Which of 14 crystals that contain bismuth has a minimum direct gap of 0.953 eV, within 0.200 eV? The minimum direct gap is calculated with GLLB-SC in GPAW 26.7.0 for one candidate at a time. Before these calculations, all structures were relaxed with PBEsol.

The following table gives the known mean atomic mass of every candidate.

| candidate | mean atomic mass (u) |
|---|---|
| AlBiO4 (I-4) | 50 |
| BaNaZrBiO6 (F-43m) | 56 |
| BiSbS3 (C2) | 85 |
| GaBiO3 (R3c) | 65 |
| Li2NbBiO6 (R3) | 41 |
| LiPb2BiO6 (R3) | 73 |
| LiBiTeSe (Pmn2_1) | 106 |
| RbBiS2 (R-3m) | 90 |
| TaPb2BiO6 (C2/m) | 90 |
| CaMg2Bi2 (P-3m1) | 101 |
| BiSbTe3 (C2) | 143 |
| AlBiO3 (R3c) | 57 |
| AlBiO3 (R3m) | 57 |
| SrCdBiF (P4/nmm) | 107 |

For crystals that contain bismuth, earlier results indicate that the mean atomic mass and the minimum direct gap mostly move in opposite directions: a higher mean atomic mass tends to accompany a smaller value of minimum direct gap. The choice of candidates follows this.

First, GaBiO3 is calculated, giving a minimum direct gap of 5.222 eV.

Too high a value calls for a higher mean atomic mass, so BiSbTe3 (143 u) follows. It gives 0.645 eV.

To raise the value, the next candidate is SrCdBiF, with a lower mean atomic mass of 107 u. Its result is 0.981 eV.

This is the crystal that was looked for, and the search ends.